This entry records a search for the biaxial strain in the (001) plane at which BaSrHf2O6 (P4/mmm) has a strain normal to the plane of −0.5 %, to within 0.1 %. All runs use PET-OMat-S+D3(BJ) in UPET. No settings other than -2, -1, +1 and +2 % could be computed in this series.

The series began at −1 %, with a result of 0.5 %. Given that a crystal that is stretched in a plane usually gets thinner across it, a value that is too high indicates on which side the next setting should lie. Accordingly, +1 % was chosen and gave −0.5 %. The target is thus met within the tolerance, and the search concludes.